Using PBEsol in Quantum ESPRESSO 7.5, we will search for the biaxial strain in its plane at which the mean nearest-neighbour distance of WSe2 (single layer) comes to 2.5358 Å, allowing a deviation of 0.0010 Å. For this question, the allowed settings are 0, +1, +2 and +4 %. A run at any other setting is not possible.

The first calculation, at 0 %, gives 2.5231 Å.

So far the value is too low. Since stretching a crystal usually moves its atoms apart, the next setting should lie on the side this points to, so we try +2 %. It gives 2.5355 Å.

Since this lies within the tolerance, no further runs are needed.